At what strain along [0001] under uniaxial stress does the mean nearest-neighbour distance of Ni2Cu3 (R-3m) reach 2.475 Å within 0.001 Å? Runs with PBEsol in the unnamed plane-wave code settle this. Calculations are available only at 0, +1, +2 and +3 %, so the answer must be chosen from these settings.

Starting at 0 % gives 2.480 Å.

The opening run, at the outermost setting, returned a value that is too high. The remaining candidates all lie on one side of it, so +2 % follows, with a result of 2.470 Å.

A linear estimate from the last two results puts the target at about +1.0 %, so the run is made at +1 %, the closest setting available, and gives 2.475 Å.

The result is within the tolerance, which ends the search after three runs.

All runs discussed so far are collected in the following table in chronological order.

| strain (%) | mean nearest-neighbour distance (Å) |
|---|---|
| 0 | 2.480 |
| 2 | 2.470 |
| 1 | 2.475 |